At what pressure does the minimum direct gap of ScAl2GaN4 (P-42m) reach 4.901 eV, within 0.010 eV? Calculations with HSE06 in PySCF are used to answer this. Structural relaxation was done separately, with PBEsol, before these calculations. The available settings are limited to 0, 5, 10 and 15 GPa.

The first run, at 15 GPa, gives 4.941 eV. The value from the first run, at the end of the range, is too high. The search therefore continues on the one remaining side with 5 GPa, which yields 4.845 eV. A straight line through the last two runs reaches the target at about 10.8 GPa. The nearest available setting is 10 GPa, which gives 4.895 eV. With this result inside the tolerance, the search is complete after three runs.